We seek the pressure at which Co2Si (P6_3/mmc) has a mean nearest-neighbour distance of 2.261 Å, within 0.002 Å. The calculations use PET-OMAD-S in UPET. We can run the calculation at 0, 4, 8 and 16 GPa, and at no other setting.

A run at 16 GPa comes first. It returns 2.239 Å. The value so far is too low. We know that pressure usually brings the atoms closer together. The next setting is therefore 8 GPa. It gives 2.260 Å. That lies within the tolerance. The search took two runs.